We determine the pressure at which the density of Ti2CO2 (I-4m2) reaches 3.685 g/cm³ within 0.030 g/cm³, using PBEsol calculations in VASP 6.6.1. The accessible settings are limited to 0, 3, 6, 9 and 12 GPa.

We start at 3 GPa and obtain 3.907 g/cm³. At this stage the result is too high. It is known that pressure raises the density. The search therefore moves to 0 GPa, which yields 3.679 g/cm³. This value is within the tolerance, and the search stops here after two runs. Exactly 3.685 g/cm³ corresponds, by interpolation, to roughly 0.08 GPa.